Finding the biaxial strain in the (0001) plane that gives Zn2SeS (P3m1) a target density

At which biaxial strain in the (0001) plane does the density of Zn2SeS (P3m1) reach 4.70 g/cm³, within 0.01 g/cm³? We answer this with Stillinger-Weber calculations in LAMMPS. The choice of setting is limited to -4.5, -3, -1.5 and 0 %.

First run: −3 %, giving 4.86 g/cm³. So far the value is too high. We know that stretching a crystal usually lowers its density. The search therefore moves to −1.5 % and obtains 4.78 g/cm³. Drawing a straight line through the last two results gives about 0.0 %. At 0 %, the nearest setting, the result is 4.70 g/cm³. The target is met within the tolerance, and the search is complete.

The table below lists all runs in the order they were made.

```
strain (%),density (g/cm³)
-3,4.86
-1.5,4.78
0,4.70
```